Finding the strain along [010] under uniaxial stress that gives YAlGaN3 (P2_1) a target band gap

We look for the strain along [010] under uniaxial stress that brings the band gap of YAlGaN3 (P2_1) to 2.602 eV, with a tolerance of 0.009 eV. Each run uses PBE in Quantum ESPRESSO. Only the settings 0, +0.8, +1.6 and +2.4 % are available for runs.

A first calculation at 0 % gives 2.486 eV. The first value is too low, and the setting behind it already lies at the edge of the range. The remaining candidates all lie on one side, and +0.8 % comes next. It yields 2.542 eV. A straight line through the last two runs reaches the target at about +1.66 %. The nearest available setting is +1.6 %, which gives 2.600 eV. The value is within the tolerance, and the search ends after three runs.